Sought: the biaxial strain in the (10-10) plane at which ZnS (P6_3mc) has a band gap of 3.49 eV, within 0.01 eV. Calculated with HSE06@PBE in GPAW. All calculations used structures relaxed earlier with PBEsol. The settings open to calculation are -0.8, 0, +0.8 and +1.6 %, and no others.

At 0 % the result is 3.47 eV.

The result lies below the target, and a single run gives no direction. The run at +1.6 % gives 3.25 eV.

Moving the other way, to -0.8 %, gives 3.49 eV.

The result is within the tolerance, and the search stops.